# Target bulk modulus: candidates from crystals that contain tin

This search goes through 8 crystals that contain tin one at a time, calculating the bulk modulus with PBEsol in VASP, until one reaches 54.89 GPa within 3.00 GPa. For each candidate, the volume per atom from previous calculations is listed below.

```
candidate              volume per atom (Å³)
ZrTi3Pd4Sn4 (P-43m)                  19.662
SrSnB2O6 (R-3)                       11.923
SrGaSnH (P3m1)                       21.282
ZrTi3Ni4Sn4 (P-43m)                  17.329
GeSn3O8 (Immm)                       11.511
Si4GeSnC2 (I-4)                      15.759
LuHgSn (half-Heusler)                25.976
CdSnAs2 (P-4m2)                      28.017
```

Earlier results for crystals that contain tin show that those with a larger volume per atom mostly have a lower bulk modulus, which guides the choice here.

The calculation for ZrTi3Ni4Sn4, the first candidate, gives 136.21 GPa. Too high. Moving to a larger volume per atom, we try LuHgSn (25.976 Å³), which gives 64.13 GPa. By a linear estimate the target sits at a volume per atom of about 27.084 Å³, so the next candidate is CdSnAs2, with 28.017 Å³, the nearest of those left. Result: 54.93 GPa. That matches the target of 54.89 GPa. Search closed after three runs.